Share of Hf replaced by V as a means of setting the lattice parameter c of HfB2 (P6/mmm)

This section determines the share of Hf replaced by V at which HfB2 (P6/mmm) attains a lattice parameter c of 3.2757 Å, within 0.0300 Å, using PET-OMAD-S calculations carried out in UPET 0.3.1. Calculations are available at 0, 33.3, 66.7 and 100 % and at no other settings.

Starting at 0 % gives a value of 3.4562 Å. The first run was placed at one end of the range of settings, and its result came out too high. Only settings on one side are left to try, so the search moves to 66.7 %, which gives 3.1819 Å. Drawing a straight line through the two latest points, one expects the target at roughly 44 %. At 33.3 %, the nearest setting available, the calculation gives 3.3291 Å. For the target of 3.2757 Å, the search ends without a match. The adjacent settings 33.3 % and 66.7 % fall on either side of it, neither within the tolerance. Closest is 33.3 %, at 3.3291 Å, and a straight line between the two results meets the target near 45 %.

For reference, the table below lists every run in the sequence in which it was made.

```
share replaced (%)	c (Å)
0	3.4562
66.7	3.1819
33.3	3.3291
```